The density across crystals of three elements and the crystal closest to a target

Target: a density of 4.002 g/cm³, with a tolerance of 0.300 g/cm³, from a pool of 15 crystals of three elements. We calculate candidates one by one with PBE in VASP.

Listed below is the known mean atomic mass for each of the candidates.

```
candidate  structure  mean atomic mass (u)
Rb2GeBr6       P-3m1                    80
MgZrH4          Cmmm                    20
BeCdO2         P-6m2                    38
ZnBe4Te         P4mm                    38
Al4B3P         Pm-3m                    21
Zr2SeS2        P-3m1                    65
SrScH6            Pm                    17
CaMg2Bi2       P-3m1                   101
GaReSi        P4/nmm                    95
Bi2Te2O       P4/nmm                   138
Hf3Ta2F       P6/mmm                   153
PbBiCl5           P1                    85
Al6NiPd5      P4/mmm                    63
Rb2HgBr3      P6/mmm                   102
Mg2BeS5       P4/mmm                    27
```

Earlier results for crystals of three elements show that those with a higher mean atomic mass mostly have a higher density. We use this to choose the next candidate.

Starting with Rb2GeBr6, we get 3.579 g/cm³.

The result falls short, so we pick PbBiCl5, whose mean atomic mass is higher at 85 u. We get 4.098 g/cm³.

That is close enough to 4.002 g/cm³. This crystal is the answer, and the search took two runs.